**The density of crystals of four elements: selection of a crystal with the wanted value**

From 8 crystals of four elements, a crystal with a density of 8.01 g/cm³, within 0.20 g/cm³, is to be found. Candidates are calculated singly with r2SCAN in VASP 6.6.1.

For each candidate, the known mean atomic mass is given in the following table.

```
candidate    structure  mean atomic mass (u)
VCu3SeS3           R3m                 52.09
Nb8FeCoSi2        P422                 76.18
Al5GaSb4As2         Pm                 70.13
LiCSN           P6_3mc                 16.25
ZrNbSiGe          Pmm2                 71.21
Zr2HfTiN2           Pm                 72.80
Ni2Ir2SiGe3         Pm                 93.48
ZrHfRuN3          P3m1                 68.80
```

In choosing among the candidates, use is made of the observation that, for crystals of four elements, a higher mean atomic mass mostly goes with a higher density.

The first candidate is Ni2Ir2SiGe3, with a density of 10.81 g/cm³. Since the value is too high, Zr2HfTiN2 is calculated next for its lower mean atomic mass of 72.80 u. The result is 8.08 g/cm³. The crystal sought is thus identified after two runs.